This section finds the biaxial strain in the (0001) plane that gives BaReO3 (P6_3mc) a volume per atom of 14.67 Å³. The tolerance is 0.06 Å³. PBEsol calculations in VASP 6.6.1 are used. The choice of setting is limited to -2, -1, 0, +1 and +2 %.

The search begins at 0 %, which gives 15.29 Å³. The value so far is too high. Since stretching a crystal usually gives it more volume, the next setting is −1 %. It gives 15.00 Å³.

A straight line through the last two runs reaches the target at about −2.1 %. The nearest available setting is −2 %. It gives 14.71 Å³. This lies within the tolerance. The search stops here, after three runs.